Search over pressure for BeAl (WC type): the lattice parameter a should come to 2.665 Å within 0.003 Å. Calculations: PBE, Quantum ESPRESSO 7.5. Runs are limited to 0, 2, 4, 6 and 8 GPa.

Run 1 at 0 GPa yields 2.707 Å. The value so far is too high. Since pressure usually shortens the lattice parameters, the next setting is 4 GPa, which gives 2.673 Å. Not far enough yet. 6 GPa, further on, yields 2.665 Å. This meets the target within the tolerance, and no further runs are needed.